## Finding the pressure at which LaY (WC type) reaches a chosen density of states near the Fermi level

Suppose we need LaY (WC type) with a density of states near the Fermi level of 1.39 states/eV per atom, within 0.03 states/eV per atom. Which pressure achieves this? Calculations with LDA in GPAW will tell. Calculations are available only at the following settings: 0, 2, 4 and 8 GPa.

We begin at 0 GPa and obtain 1.66 states/eV per atom. Here the first result is too high, and it came from an extreme setting. That leaves settings on one side only. Taking 4 GPa next, we obtain 1.45 states/eV per atom. Still short of the target, so we continue to 8 GPa, which gives 1.30 states/eV per atom. No setting meets the target of 1.39 states/eV per atom. Its value falls between the results for 4 GPa and 8 GPa, which are neighbours, but both miss it. Of the two, 4 GPa comes closest at 1.45 states/eV per atom, and linear interpolation places the target at about 5.6 GPa.